Search over share of Ba replaced by Sr for a set band gap of BaS (rock salt)

Question: at which share of Ba replaced by Sr does the band gap of BaS (rock salt) reach 2.95 eV, within 0.02 eV? Calculations with r2SCAN in GPAW 26.7.0 are used to find out. The available settings are 0, 25, 75 and 100 %, and no others can be run.

Starting at 25 %, the calculation gives 2.60 eV.
Since the value is too low and the trend is unknown, a test run follows at 100 %: 2.95 eV.
Close enough to 2.95 eV. Stopped after two runs.